## A crystal with a set band gap, chosen from crystals that contain carbon

One candidate at a time, MGGAC calculations in VASP 6.6.1 give the band gap of 12 crystals that contain carbon, with the aim of reaching 7.7 eV within 0.3 eV. Before these calculations, the structures were relaxed with HSE06+D3. The mean atomic mass of each candidate is already known and is listed below.

| candidate | mean atomic mass (u) |
|---|---|
| CO2 (Pnma) | 14.7 |
| CS2 (Pnma) | 25.4 |
| CS2 (Pbcn) | 25.4 |
| Te2C (Pbcn) | 89.1 |
| Te2C (Pnma) | 89.1 |
| AgCN (P6mm) | 44.6 |
| H3SeC4 (P2_1/c) | 16.3 |
| SiH9C3Cl (P2_1/m) | 7.8 |
| CO2 (Pbcn) | 14.7 |
| AuCN (P6mm) | 74.3 |
| Se2C (Pnma) | 56.7 |
| Se2C (Pbcn) | 56.7 |

Since earlier results for crystals that contain carbon show that those with a higher mean atomic mass mostly have a smaller band gap, the mean atomic mass of each candidate offered a guide to where its band gap would lie.

The first result is that of CS2 (Pbcn): 3.8 eV. This is below the target, and CO2 (Pnma) is chosen next for its lower mean atomic mass of 14.7 u. It yields 7.9 eV. This is the crystal sought, since its result meets the target of 7.7 eV.